Which of 13 crystals of four elements has a band gap of 6.512 eV, within 0.200 eV? To answer this, the candidates are calculated one at a time with r2SCAN0 in the unnamed plane-wave code.

The mean atomic mass is already known for all candidates. It is given in the table below.

| candidate | mean atomic mass (u) |
|---|---|
| Ti2PdPtGe2 (P-4m2) | 90.42 |
| Ca3NbVO8 (Cm) | 30.16 |
| LaYV2O8 (I-4) | 38.14 |
| MgCdTeS (Cm) | 74.09 |
| Ga3CuAs2Se2 (P-4m2) | 72.56 |
| GaAgHg2Te4 (I-42m) | 136.15 |
| Al2GaAg3Se6 (C2) | 76.76 |
| Zn2GaAgTe4 (I-42m) | 102.34 |
| Ga3AuAs2Se2 (P-4m2) | 89.24 |
| Sr2TiPtO6 (I4/m) | 51.42 |
| Mg2Cd2TeS3 (Cm) | 62.15 |
| Ca2TiPtO6 (I4/m) | 41.91 |
| Mg2Cd2Te3S (Cm) | 86.04 |

The choice is guided by earlier results. For crystals of four elements, those with a higher mean atomic mass mostly show a smaller band gap.

1. The search begins with Mg2Cd2Te3S, which gives 2.953 eV.
2. The value is too low. So the search moves to a lower mean atomic mass. The next candidate is LaYV2O8 (38.14 u), which gives 5.650 eV.
3. Since this is too low, Ca3NbVO8 is chosen next. Its mean atomic mass, 30.16 u, is lower. It gives 6.431 eV.

This crystal is the one sought. The search took three runs.